Among 11 point defects in crystals that contain sulfur, we calculate the change in volume per atom of one candidate at a time with PET-OMat-S+D3(BJ) in UPET 0.3.1, looking for one within 0.100 % of −1.239 %. Earlier calculations already give the distance to the site's neighbours of each candidate, as listed below.

```
candidate   crystal structure                                                                defect  mean distance to neighbours (Å)
Lu4S5O                     C2                                                                20% As                            2.844
In4TeSeS2                P3m1  As-doped, −1.5% biaxial strain in the (0001) plane, cell of 32 atoms                            2.593
WSeS                    P-6m2                                            Fe-doped, cell of 24 atoms                            2.331
GaInCu2S4                 I-4                                            Mn-doped, cell of 32 atoms                            2.368
HfSn2SeS5                P3m1                                            Cl-doped, cell of 36 atoms                            2.742
MgAl2Se2S2               R-3m                     12.5% I, −2.4% biaxial strain in the (0001) plane                            2.781
GeSnS4                   P3m1                                                                25% Cl                            2.690
W2Mo2TeS7                P3m1                                            Cl-doped, cell of 36 atoms                            2.512
AlGaS3                    R-3                                                                25% Si                            2.371
Mo2TeSe2S                P3m1   I-doped, +1.5% biaxial strain in the (0001) plane, cell of 24 atoms                            2.735
SnSeS                    P3m1                                             N-doped, cell of 24 atoms                            2.191
```

Earlier results for point defects in crystals that contain sulfur offer a useful guide: those with a larger distance to the site's neighbours mostly have a larger change in volume per atom as well.

First up is I-doped Mo2TeSe2S, and its change in volume per atom is 0.222 %.

The value lies above the target. A crystal with a smaller distance to the site's neighbours should help, so As-doped In4TeSeS2 (2.593 Å) is next, giving −0.955 %.

Drawing a straight line through the last two points suggests a distance to the site's neighbours of roughly 2.559 Å. The nearest remaining candidate is Cl-doped W2Mo2TeS7 (2.512 Å), which gives 0.198 %.

The result for Cl-doped W2Mo2TeS7 moved away from the target, against the rule of thumb, so the distance to the site's neighbours is not all that counts. The search goes on. A smaller distance to the site's neighbours should bring the value down. So we try AlGaS3 with 25% Si, at 2.371 Å. The result is −1.238 %.

This is the crystal we were looking for.